**Selection of a crystal from crystals that contain vanadium for a set formation energy**

The aim was to find which of 14 crystals that contain vanadium had a formation energy of -2.83 eV/atom, within 0.10 eV/atom. The formation energy was calculated with r2SCAN in the unnamed code for one candidate at a time. For all candidates, the mean atomic mass was available beforehand. The values are listed below.

```
candidate  structure  mean atomic mass (u)
NbVNi4          Pmmn                 63.10
VIrRuGe         P4mm                104.22
VCoSi2        P4/mmm                 41.51
BiVO4         P4/nbm                 53.99
ZrTi2VSi4       Pmmm                 43.78
V3Co           Pm-3n                 52.94
HfVF6          Fm-3m                 42.93
Ti2VSi2       P4/mbm                 40.57
V2AlC       P6_3/mmc                 35.22
VCd3          I4/mmm                 97.04
ZrV6N7           R-3                 35.35
TaVO5         P2_1/m                 44.56
HfVSiC        P4/mmm                 67.38
TaVO4         Cmc2_1                 49.31
```

Among crystals that contain vanadium, a higher mean atomic mass had been found mostly to go with a higher formation energy in earlier results. The search made use of this trend.

The first candidate was HfVF6, whose formation energy came out as -3.69 eV/atom.

The value lay below the target, so the search moved to a higher mean atomic mass. For BiVO4, with 53.99 u, the calculation gave -2.06 eV/atom.

A straight line through the last two results put the target at a mean atomic mass of about 48.77 u. Of the candidates left, TaVO4 came nearest, at 49.31 u, and it gave -2.76 eV/atom.

This crystal satisfied the requirement of -2.83 eV/atom, and the search closed after three runs.